**Matching a wanted Debye temperature within crystals that contain silver**

The target is a Debye temperature of 206 K, within 10 K. The candidates are 10 crystals that contain silver. Each is calculated in turn with PET-OMat-S in UPET.

We already know the mean atomic mass of every candidate. The table lists these values.

\begin{tabular}{lrr}
\hline
candidate & structure & mean atomic mass (u) \\
\hline
Fe3Ag & Cu3Au type & 68.9 \\
Nb2Ni3Ag & R-3m & 78.3 \\
Ag3BiS3 & R3c & 89.8 \\
NiAgAsI & R3m & 92.1 \\
CoAg2Sn2 & P-6m2 & 102.4 \\
Ag4Bi4Se7S & R3m & 115.8 \\
K2AgBi & Cmcm & 98.8 \\
NaAgSe & P4/nmm & 69.9 \\
NiAgSn8 & C222 & 111.6 \\
TiAl2Ag & P-6m2 & 52.4 \\
\hline
\end{tabular}

For crystals that contain silver, mean atomic masses and Debye temperatures mostly move in opposite directions in earlier results. So a higher mean atomic mass points to a lower Debye temperature. The choice follows this rule.

The first candidate is NiAgSn8. Its Debye temperature comes out as 148 K. The value falls short of the target. We pick a lower mean atomic mass. K2AgBi has 98.8 u and yields 138 K. K2AgBi breaks the rule of thumb. Its result moved away from the target. The mean atomic mass does not settle the matter alone. We keep searching. As the result is below the target, Ag3BiS3 was chosen next for its lower mean atomic mass (89.8 u). This gives 127 K. The value for Ag3BiS3 moved further from the target. The tendency with mean atomic mass does not hold here. The search proceeds. To bring the value up, the next candidate should have a lower mean atomic mass. The choice is NaAgSe, at 69.9 u, which gives 212 K. This crystal is the one we were looking for. The search ends.